The minimum direct gap of crystals of space group I4/m and the search for a set value

Among 16 crystals of space group I4/m, we look for a minimum direct gap of 2.7 eV. A deviation of up to 0.1 eV is accepted. Candidates are calculated one by one with PBE, using the unnamed plane-wave code.

Earlier calculations give the volume per atom of each candidate:

| candidate | volume per atom (Å³) |
|---|---|
| Ba2CaMoO6 | 15.1 |
| Sr2TiSnO6 | 12.9 |
| MgCd2WO6 | 11.9 |
| In2Te5 | 36.9 |
| Sr2HfSnO6 | 13.8 |
| Tl2Te5 | 37.7 |
| HfPbO3 | 17.8 |
| Ca2TaSbO6 | 14.0 |
| Sr2ZrSnO6 | 13.9 |
| Ca2ScTaO6 | 12.6 |
| Sr2MgWO6 | 12.7 |
| Ga2Te5 | 33.5 |
| Sr2TaSbO6 | 14.7 |
| Sr2ZrTiO6 | 13.2 |
| ZrTiPb2O6 | 13.4 |
| Mg4ZnO5 | 9.7 |

Earlier results for crystals of space group I4/m give a useful rule. A larger volume per atom mostly comes with a smaller minimum direct gap. So the volume per atom guides the choice. We calculate ZrTiPb2O6 first. It gives 2.3 eV. Below the target. Next candidate: Mg4ZnO5, with a smaller volume per atom of 9.7 Å³. Result: 3.6 eV. A straight line through the last two results reaches the target at a volume per atom near 12.3 Å³. The closest candidate still left is Ca2ScTaO6 (12.6 Å³), which gives 3.7 eV. This is further from the target, not closer. So volume per atom does not explain everything. The search continues after Ca2ScTaO6. Since the result is too high, we choose a crystal with a larger volume per atom. This is Sr2ZrTiO6, at 13.2 Å³. Its result is 2.7 eV. This crystal meets the target of 2.7 eV. The search ends after four runs.